Target: a substitution energy of 2.241 eV, within 0.200 eV. Candidates: 11 silver-doped crystals. Each is calculated in turn with PET-OMat-S, using UPET.

Known distances to the site's neighbours of the candidates, from earlier calculations:

```
candidate,crystal structure,defect,mean distance to neighbours (Å)
Zn2BeCd3S6,P3m1,"Ag-doped, cell of 36 atoms",2.50
MgTiB2O6,R-3,"Ag-doped, cell of 40 atoms",2.30
NiPd2PtSi2,P-4m2,"Ag-doped, cell of 24 atoms",2.71
ZnCdTeSe,R3m,"Ag-doped, cell of 28 atoms",2.74
Ta2W2Mo,R3m,"Ag-doped, cell of 35 atoms",2.83
La3BePS4,P-43m,"Ag-doped, cell of 36 atoms",2.42
FePt3,P4/mmm,"Ag-doped, cell of 32 atoms",2.79
MgGePb2N4,I-4,"Ag-doped, cell of 32 atoms",2.26
CaCdAu2,Heusler,"Ag-doped, cell of 32 atoms",3.08
LiBi,P4/mmm,"Ag-doped, cell of 32 atoms",3.15
CaZnF4,Cmmm,"Ag-doped, cell of 24 atoms",2.26
```

Since earlier results for silver-doped crystals mostly pair a larger distance to the site's neighbours with a lower substitution energy, the search is guided by the distance to the site's neighbours.

For Ag-doped MgTiB2O6, the first candidate, the substitution energy is 6.350 eV. To lower the result, the next crystal has a larger distance to the site's neighbours: Ag-doped FePt3, 2.79 Å, giving 0.719 eV. A straight line through the last two results puts the target at a distance to the site's neighbours of about 2.66 Å. Of those left, Ag-doped NiPd2PtSi2 (2.71 Å) is nearest and gives 1.718 eV. Too low, so next a crystal with a smaller distance to the site's neighbours: Ag-doped Zn2BeCd3S6, at 2.50 Å. It gives 1.404 eV. Ag-doped Zn2BeCd3S6 does not follow the guide, as its result moved away from the target. So more than distance to the site's neighbours matters, and the search continues. Since the value is too low, the next candidate has a smaller distance to the site's neighbours: Ag-doped La3BePS4, with 2.42 Å. Result: 2.318 eV. This is the crystal sought, and the search stops here after five runs.